Picking a crystal by density from among crystals that contain selenium

The question here is which of 11 crystals that contain selenium has a density of 3.548 g/cm³, within 0.100 g/cm³. We calculate the density one candidate at a time with r2SCAN+D3(BJ) in GPAW. To guide the choice we have the mean atomic mass for all candidates, as listed here.

```
candidate  structure  mean atomic mass (u)
SnSeS         P2_1/m                    77
NbMoTeSe3       P3m1                    92
GeTeSe          P3m1                    93
Pt3TeSe4S         Cm                   118
W3MoSeS7        P3m1                    79
ZrSe2       P6_3/mmc                    83
Ga4TeSe3          Cm                    80
TiTaSe4        P-3m1                    91
MgTiSe3         P4mm                    62
Ga7InSe8        P3m1                    77
ZrSeS            R3m                    67
```

Among crystals that contain selenium, earlier results show that a higher mean atomic mass mostly comes with a higher density. This guides which candidate we try next.

We start with ZrSeS, and its density comes out as 4.686 g/cm³.

The result exceeds the target. The next choice, MgTiSe3, has a lower mean atomic mass of 62 u and gives 3.605 g/cm³.

This is the one, so we stop the search here.